## Pressure as a means to set the mean nearest-neighbour distance of Si3N4 (P6_3/m)

PBEsol calculations with the unnamed plane-wave code locate the pressure giving Si3N4 (P6_3/m) a mean nearest-neighbour distance of 1.717 Å (tolerance 0.001 Å). The accessible settings are restricted to 0, 3, 6 and 9 GPa.

At 0 GPa, the result is 1.736 Å. Because pressure usually brings the atoms closer together, a value that is too high points to 6 GPa. It gives 1.723 Å. The linear estimate is about 8.8 GPa. Its nearest available setting, 9 GPa, returns 1.717 Å. The result lies within tolerance, so the search stops after three runs.